The question is which share of Mg replaced by Cd brings the volume per atom of MgZnO2 (R-3m) to 10.103 Å³ within 0.090 Å³. It is answered by runs with PBEsol in VASP. Runs are possible only at 0, 25, 50, 75 and 100 %.

The first run, at 50 %, gives 10.557 Å³.
This is above the target. To learn which way to go, a second run is made at 0 %. It gives 9.540 Å³.
The linear estimate from the last two runs is about 28 %. The next run uses the nearest available setting, 25 %, and gives 10.083 Å³.
This meets the target of 10.103 Å³. The search took three runs.